To find which of 11 crystals that contain silicon reaches an effective hole mass of 1.395 mₑ (within 0.070 mₑ), candidates were run one by one with optB88-vdW in VASP. Prior to the calculations, each structure was relaxed with PBEsol.

For each candidate, the band gap is already known from earlier calculations:

```
candidate       band gap (eV)
TiSiC2 (R3m)            1.302
SiGe3O8 (C2)            3.768
Hf3SiO8 (C2/m)          2.795
LuScSi2O7 (C2)          4.793
ScInSi2O7 (C2)          3.664
SiCO4 (C222_1)          6.472
Cu4SiCS6 (C2)           0.744
Li4SiCS6 (C2)           1.133
Ti3SiO8 (C2/m)          1.493
SiSn3O8 (C2/m)          1.464
SiGe3O8 (C2/m)          2.198
```

Among crystals that contain silicon, a larger band gap has mostly gone with a larger effective hole mass in earlier results, and the search uses this as a guide.

The first candidate is SiGe3O8 (C2), and its effective hole mass comes out as 2.829 mₑ.

Next, Cu4SiCS6, picked for its smaller band gap of 0.744 eV because the last value was too high. It returns 0.645 mₑ.

A straight line through the last two results puts the target at a band gap of about 1.782 eV. Of the remaining candidates, Ti3SiO8 comes nearest (1.493 eV), and it gives 2.235 mₑ.

On a linear estimate, the target corresponds to a band gap of about 1.097 eV. Running Li4SiCS6, the closest remaining candidate at 1.133 eV, gives 0.991 mₑ.

From the last two results, a linear estimate calls for a band gap of roughly 1.250 eV. Next is TiSiC2, with 1.302 eV, returning 1.417 mₑ.

Target of 1.395 mₑ met. This crystal is the one the search was after.